### Matching a desired band gap within a set of crystals that contain selenium

Among 13 crystals that contain selenium, I looked for one with a band gap of 0.84 eV within 0.10 eV, calculating the band gap with HSE03 in VASP 6.6.1 for one candidate at a time. All calculations start from structures that I relaxed previously with PBEsol.

I list below the mean atomic mass of each candidate, which is known in advance.

```
candidate	structure	mean atomic mass (u)
GaMo4Se8	F-43m	83.48
MgSe	wurtzite	51.64
Na3AsSe3	P2_13	54.40
TaCu3Te2Se2	Cmm2	98.09
Cd3Te2Se	P-6m2	111.90
Pb6Te2Se3S	P3m1	147.28
Zn2Cu4SiGeSe8	Amm2	69.84
Pb7Se3S4	R-3m	129.68
RuSe2	Pa-3	86.34
Cu2ZnSnSe4	I-42m	78.38
Li6Sb2Se3S3	P1	44.16
HgSe	rock salt	139.78
WSe3	P4/nmm	105.19
```

Among crystals that contain selenium, a higher mean atomic mass has in earlier calculations mostly gone together with a smaller band gap, and I relied on this to choose the next candidate.

The search opened with HgSe, which yielded 0.00 eV. The value falls short of the target. I therefore chose a candidate with a lower mean atomic mass, namely Cd3Te2Se (111.90 u), and obtained 0.00 eV. The result lies below the target, which calls for a lower mean atomic mass. I took RuSe2, at 86.34 u, and its calculation gave 0.87 eV. This matches the target of 0.84 eV within the tolerance, so the search ended here after three runs.